Calculations with r2SCAN in VASP 6.6.1 were used to find the biaxial strain in the (0001) plane at which Ta3SiC2 (P6_3/mmc) attains a volume per atom of 12.810 Å³, within 0.010 Å³. Runs are restricted to the settings -1.5, -1, -0.5 and 0 %.

Initially, a value of 12.830 Å³ was obtained at 0 %.

Because stretching a crystal usually gives it more volume, a value that is too high indicates on which side the next setting should lie. Accordingly, -1 % was tried, with a result of 12.726 Å³.

With the target enclosed by the runs at -1 % and 0 %, the setting -0.5 % was chosen in between. It yielded 12.782 Å³.

The search was concluded without success. Neighbouring settings -0.5 % and 0 % give results on either side of 12.810 Å³, but outside the tolerance. A linear estimate puts the target at roughly -0.21 %, while the best available result is 12.830 Å³, for 0 %.

The calculations described above are collected in the table that follows, in the order in which they were made.

```
strain (%)  volume per atom (Å³)
0                         12.830
-1                        12.726
-0.5                      12.782
```